Our goal was a density of 6.005 g/cm³, within 0.020 g/cm³, for VC (rock salt). The question was which biaxial strain in the (001) plane gave this, and we found out by calculation with PBEsol in GPAW 26.7.0. We could only run calculations at -1.6, -0.8, 0, +0.8 and +1.6 %, so we limited the search to these settings.

At 0 %, the first calculation gave 5.940 g/cm³.

We were too low at this stage. Since stretching a crystal usually lowers its density, we moved to −1.6 %, on the side that should correct this. That run gave 6.094 g/cm³.

A straight line through the last two runs reached the target at about −0.68 %. The nearest setting available was −0.8 %, which gave 6.016 g/cm³.

That was close enough, and the search ended here.